**Finding a target Young's modulus among crystals of space group P3m1**

The goal is to find, among 13 crystals of space group P3m1, one with a Young's modulus of 152.78 GPa ± 7.00 GPa. Each candidate is calculated with MACE-MPA-0 in MACE 0.3.16. For each candidate, the volume per atom is already known from previous calculations:

```
candidate   volume per atom (Å³)
La5YO9                    16.087
MgCd3O4                   15.837
V3Co2NiSi3                13.653
GaAl3As4                  23.572
Cd3TeSeS                  30.962
Ta3NbCr8                  14.001
Mg2HgSeS2                 25.759
CoNiWSi6                  13.881
FeCoNi                    11.313
Co5Ru3                    12.232
AuPd3SnBi                 18.878
VAlC2                     11.092
TiMnAsP                   15.525
```

For crystals of space group P3m1, earlier results link a larger volume per atom to a lower Young's modulus in most cases. This trend guides which candidate is tried next.

The search begins with La5YO9, whose Young's modulus is 77.46 GPa. The value falls short. VAlC2, with a smaller volume per atom of 11.092 Å³, is tried next and gives 152.38 GPa. This crystal matches the target of 152.78 GPa, and the search ends after two runs.